Finding the biaxial strain in the (001) plane at which CsCdIF2 (Pmmm) reaches a given mean nearest-neighbour distance

In this exercise we look for the biaxial strain in the (001) plane at which CsCdIF2 (Pmmm) has a mean nearest-neighbour distance of 2.6501 Å, within 0.0010 Å. The calculations are done with PBE in GPAW. Only the settings -1, -0.5, 0, +0.5 and +1 % are open to calculation, so the search proceeds over this list alone.

Starting at 0 %, we find 2.6615 Å. At this stage the value is too high. It is known that stretching a crystal usually moves its atoms apart, and so the setting -1 % should bring the value closer to the target. The run gives 2.6500 Å. That is close enough to 2.6501 Å to meet the tolerance, and the search is therefore finished. By interpolation between the runs, the exact target of 2.6501 Å corresponds to about -0.991 %.